# Search among crystals of space group Fm-3m for a target formation energy

This search covers 11 crystals of space group Fm-3m. It looks for a formation energy of -1.04 eV/atom, within 0.09 eV/atom. Each run is a WC calculation in SIESTA for a single candidate.

The mean nearest-neighbour distance of each candidate is known from earlier calculations. The values are listed below.

<table>
<tr><th>candidate</th><th>mean nearest-neighbour distance (Å)</th></tr>
<tr><td>Ca2TiPbO6</td><td>2.12</td></tr>
<tr><td>InF3</td><td>2.35</td></tr>
<tr><td>Ba2TiPbO6</td><td>2.17</td></tr>
<tr><td>K2MgZnF6</td><td>2.18</td></tr>
<tr><td>K3SbBr6</td><td>3.05</td></tr>
<tr><td>Sr2TiPbO6</td><td>2.14</td></tr>
<tr><td>Ba2ScTaO6</td><td>2.19</td></tr>
<tr><td>TaNb3</td><td>2.84</td></tr>
<tr><td>BaSrZr2O6</td><td>2.25</td></tr>
<tr><td>Li2PtCl6</td><td>2.54</td></tr>
<tr><td>Ba2TiSiO6</td><td>2.06</td></tr>
</table>

For crystals of space group Fm-3m, earlier results link the mean nearest-neighbour distance to the formation energy. A larger mean nearest-neighbour distance mostly means a higher formation energy. Candidates are chosen accordingly.

The first candidate is Ba2TiSiO6. Its formation energy comes out as -3.21 eV/atom. The last result is too low. A crystal with a larger mean nearest-neighbour distance is next. This is Li2PtCl6, with a mean nearest-neighbour distance of 2.54 Å. It gives -1.07 eV/atom. Its value meets the target of -1.04 eV/atom within the tolerance. The search stops with this crystal.